The question is simple: for which strain along [1-100] under uniaxial stress does the mean nearest-neighbour distance of LiTaO3 (R-3c) come to 1.9754 Å, within a margin of 0.0010 Å? Calculations with PW91 in SIESTA supply the answer. The choice is limited, as the calculations can be carried out only at -2.25, -1.5, -0.75 and 0 %.

At 0 %, the starting point, the result is 1.9976 Å.

Because stretching a crystal usually moves its atoms apart, a value that is too high points towards -0.75 %. Running that setting yields 1.9928 Å.

Since the last step helped but did not reach the target, the following run is further along, at -1.5 %, with a result of 1.9838 Å.

If the last two results are joined by a straight line, the target lies at about -2.20 %. The nearest setting available, -2.25 %, gives 1.9751 Å.

That lies within the tolerance, and no further runs are needed.

The full sequence of calculations, as described above, is set out in the table below.

```
strain (%)  mean nearest-neighbour distance (Å)
0                                        1.9976
-0.75                                    1.9928
-1.5                                     1.9838
-2.25                                    1.9751
```